## Formation energy target across crystals of space group C2/c

Search across 14 crystals of space group C2/c. Target formation energy: −1.19 eV/atom ± 0.09 eV/atom. Each candidate is run with PBEsol in VASP.

Volume per atom of the candidates, from earlier calculations:

\begin{tabular}{lr}
\hline
candidate & volume per atom (Å³) \\
\hline
SnO2 & 16.086 \\
AlCuW2O8 & 10.386 \\
LuScSi2O7 & 12.047 \\
ZnSi2SnO6 & 13.401 \\
Sc3Ga2InN6 & 10.877 \\
VAg3O4 & 13.976 \\
Al2Si2O7 & 10.609 \\
CdSe2O5 & 14.995 \\
LiAuO2 & 12.854 \\
CaGeSnO5 & 12.873 \\
KFeSe2 & 25.659 \\
CrSeO4 & 15.443 \\
AlInS2 & 23.232 \\
CoPd3 & 13.704 \\
\hline
\end{tabular}

Among crystals of space group C2/c, earlier results link a larger volume per atom to a higher formation energy in most cases. The search uses this to pick the next candidate.

Starting point ZnSi2SnO6, result −2.24 eV/atom. This lies below the target. A crystal with a larger volume per atom is tried next: CrSeO4, at 15.443 Å³. The result is −0.91 eV/atom. Line through the last two results: volume per atom ≈ 15.013 Å³. Nearest candidate left is CdSe2O5 at 14.995 Å³. It gives −0.95 eV/atom. Result too high. Next candidate VAg3O4, volume per atom 13.976 Å³, smaller than before. Result −1.14 eV/atom. The result is close enough to −1.19 eV/atom, so this crystal is the one. Search finished.